We searched for the strain along [111] under uniaxial stress that gave Si3SnC4 (P-43m) a volume per atom of 11.384 Å³, within 0.020 Å³. The calculations used PBE+D3 in CP2K 2026.2. The answer had to come from runs at -3.6, -2.4, -1.2 and 0 %. Those were the only settings allowed.

A first run at 0 % came out at 11.691 Å³. So far the result was too high. It is known that stretching a crystal usually gives it more volume. That pointed to -1.2 % as the next setting. The run gave 11.583 Å³.

From the last two runs, a straight line gave about -3.4 %. We took -3.6 %, the closest available. It gave 11.375 Å³. This was within the tolerance. The search stopped.